A crystal with a chosen mean nearest-neighbour distance among crystals that contain zinc

The question is which of 12 crystals that contain zinc has a mean nearest-neighbour distance of 2.7223 Å, to within 0.0300 Å. We answer it with AM05 calculations in SIESTA 5.4.2, one candidate at a time. The following table gives the mean atomic mass of each candidate, available before the search.

```
candidate,structure,mean atomic mass (u)
MgZnPI,P3m1,61.89
ZnPbTe2,I4/mcm,131.94
Zn3Cd,I4/mmm,77.14
MgZnTe2,R3m,86.22
Zn3CdO4,Pm,46.57
ZnO,zinc blende,40.69
ZnCdSn2O4,P4/mmm,59.90
ZnGa4,P4/nbm,68.85
Ca3ZnO4,Pm-3m,31.20
Mg3ZnO4,P4/mmm,25.29
SrZn2P2,P-3m1,56.07
Ti3TaZn2Si2,Fmm2,63.94
```

We rely on earlier results for crystals that contain zinc, in which a higher mean atomic mass mostly accompanies a larger mean nearest-neighbour distance, to select among the candidates. For SrZn2P2, the first candidate, we obtain a mean nearest-neighbour distance of 2.5634 Å. Since the result is too low, the next candidate has a higher mean atomic mass. For ZnGa4 (68.85 u), we obtain 2.6204 Å. The straight line through the last two results meets the target at a mean atomic mass of about 91.70 u, so MgZnTe2, with 86.22 u, comes next. It gives 2.7008 Å. This crystal therefore matches the target of 2.7223 Å, and the search stops after three runs.